The runs below search 12 films with (001) faces for one whose ionisation energy is 4.678 eV, allowing 0.100 eV either way. Each run covers one candidate and uses r2SCAN in the unnamed code.

Earlier calculations give the mean nearest-neighbour distance for every candidate, as shown in the following table.

```
candidate	crystal structure	film	mean nearest-neighbour distance (Å)
Ga2O3(001)	C2/m	11.3 Å	1.843
NaMgF3(001)	Pnma	5.4 Å	1.989
Bi2SO2(001)	Pnnm	5.7 Å	2.250
HfTe2(001)	Fd-3m	5.6 Å	2.768
ZrHfO4(001)	P-42_1m	19.3 Å	2.031
FeAsSe(001)	P2_1/c	10.8 Å	2.287
Pb2TeSe(001)	C2/m	21.8 Å	3.050
La5Bi5S2O18(001)	–	10 Å, S at the surface	2.162
SiO2(001)	rutile	8.1 Å	1.687
LaAs(001)	rock salt	12.2 Å	3.038
InCl(001)	Cmcm	20.3 Å	2.807
RuP4(001)	P-1	11.6 Å	2.216
```

Among films with (001) faces, earlier results suggest that the ionisation energy mostly falls as the mean nearest-neighbour distance rises. The search uses this to choose the next candidate.

First, HfTe2(001) is calculated. Its ionisation energy is 5.303 eV.

Too high, so the next choice is LaAs(001), whose mean nearest-neighbour distance is larger (3.038 Å). The result is 3.818 eV.

Drawing a straight line through the last two points gives a mean nearest-neighbour distance of roughly 2.882 Å for the target, and the nearest remaining candidate, InCl(001) (2.807 Å), yields 4.994 eV.

This search did not find a matching crystal in three runs. Its results, read together with the search rule, place the wanted mean nearest-neighbour distance between 2.807 Å and 3.038 Å. No untried candidate has a mean nearest-neighbour distance within those bounds. The closest value obtained was 4.994 eV, for InCl(001).